The aim of this part of the work was to locate the strain along [0001] under uniaxial stress for which the band gap of Si3Ge3N8 (R3) equals 3.897 eV within a tolerance of 0.030 eV. The calculations were carried out with HSE06 in VASP 6.6.1. The structures entering the calculations were taken from an earlier relaxation with PBEsol. Since runs are possible only at 0, +1.5, +3 and +4.5 %, the answer is restricted to these values.

Starting at 0 %, we obtain 4.519 eV. With the first run at the edge of the range giving too high a value, the search could continue in one direction only, and the run at +3 % then gave 4.143 eV.

Drawing a straight line through the last two points suggests that the target is reached at roughly +5.0 %. At the nearest available setting, +4.5 %, the calculation yields 3.910 eV. The result is thus within the tolerance, and the search concluded after three runs in total.

The table below lists all of the runs described above in the order in which they were performed.

| strain (%) | band gap (eV) |
|---|---|
| 0 | 4.519 |
| 3 | 4.143 |
| 4.5 | 3.910 |